### Searching among yttrium-doped crystals for a target change in volume per atom

To find a crystal with a change in volume per atom of −0.6 %, within 0.1 %, among 11 yttrium-doped crystals, the candidates are calculated successively with PBEsol in the unnamed plane-wave code. For each candidate, the distance to the site's neighbours has been determined in earlier calculations. These values are collected below.

| candidate | crystal structure | defect | mean distance to neighbours (Å) |
|---|---|---|---|
| ThGa2 | P6/mmm | Y-doped, cell of 24 atoms | 3.1897 |
| HfN | rock salt | Y-doped, cell of 32 atoms | 2.3188 |
| La2O3 | Ia-3 | Y-doped, cell of 40 atoms | 2.3096 |
| Hf3TiO8 | P-43m | Y-doped, cell of 48 atoms | 2.1119 |
| GdCo5 | P6/mmm | Y-doped, cell of 36 atoms | 3.0000 |
| BaMg2Zn2Si3 | P-4m2 | Y-doped, cell of 32 atoms | 3.3278 |
| KCuH3 | I4/mcm | Y-doped, cell of 40 atoms | 2.4025 |
| Sr2GeO4 | Ama2 | Y-doped, cell of 28 atoms | 2.1976 |
| ZrSiO4 | I4_1/amd | Y-doped, cell of 48 atoms | 2.3005 |
| Mg2Zn3CdO6 | Cm | Y-doped, cell of 36 atoms | 2.1277 |
| ThWB4 | Cmmm | Y-doped, cell of 24 atoms | 2.8670 |

Previous results for yttrium-doped crystals indicate that the change in volume per atom is mostly smaller where the distance to the site's neighbours is larger. This relation informs the selection. The first candidate is Y-doped Mg2Zn3CdO6, for which the change in volume per atom comes out as 3.0 %. Being too high, this value points to a crystal with a larger distance to the site's neighbours. Y-doped GdCo5, with 3.0000 Å, is calculated next and gives −0.1 %. Drawing a straight line through the two most recent results, the target corresponds to a distance to the site's neighbours of approximately 3.1407 Å. The closest remaining candidate is Y-doped ThGa2, at 3.1897 Å, which gives −0.7 %. Accordingly, this is the crystal that was looked for, and no further candidates need be examined.